Aim: among 11 crystals of space group P4/nmm that contain silicon, find one with a shear modulus of 18 GPa, within 4 GPa. Candidates are calculated one by one with MACE-MPA-0 in MACE. The table lists the mean nearest-neighbour distance of each candidate, as known from earlier calculations.

| candidate | mean nearest-neighbour distance (Å) |
|---|---|
| TiWSi4 | 2.61 |
| TiPdSi | 2.59 |
| TiNiSi | 2.43 |
| ZrSiS | 2.62 |
| SmAuSi | 2.84 |
| Li2ZrSiO5 | 1.82 |
| NaGaSi | 2.74 |
| CaScSi | 2.92 |
| LaCrSi | 2.70 |
| WMoSi4 | 2.61 |
| LaAlPt2Si | 2.66 |

For crystals of space group P4/nmm that contain silicon, earlier results suggest that the shear modulus is mostly lower where the mean nearest-neighbour distance is larger, so the choice follows the mean nearest-neighbour distance.

Starting with TiNiSi, the calculated shear modulus is 73 GPa.

This is too high. The next candidate should have a larger mean nearest-neighbour distance. NaGaSi, at 2.74 Å, gives 17 GPa.

This is the crystal that was wanted, and the search ends.